The question here concerns GeO2 (rutile): what thickness of a film with (100) faces brings its electron affinity to 5.964 eV, give or take 0.020 eV? Calculations with r2SCAN, carried out in the unnamed code, provide the answer. Runs can be made at 4.4, 8.9, 13.3 and 17.7 Å, but not at values in between or beyond these.

The search opens with a run at 13.3 Å, and the result is 5.918 eV. So far the value is below the target. To learn which way to go, we make a second run at 8.9 Å, and it returns 5.823 eV.

That step was in the wrong direction, and a run on the other side, at 17.7 Å, yields 5.971 eV. With this result inside the tolerance, the search stops, having taken three runs in total.